The target is a volume per atom of 29.62 Å³ ± 0.03 Å³ for MgCd3Se4 (Amm2). The required strain along [100] under uniaxial stress is found from revPBE runs in VASP 6.6.1. Calculations are available only at -3, -1.5, 0, +1.5 and +3 %.

The first run, at +1.5 %, gives 30.10 Å³.

The value is too high. Since stretching a crystal usually gives it more volume, the next setting is −1.5 %, which gives 29.80 Å³.

A linear estimate from the last two runs points to about −3.3 %. We run the nearest setting, −3 %, and obtain 29.63 Å³.

This satisfies the tolerance, and the search is complete after three runs.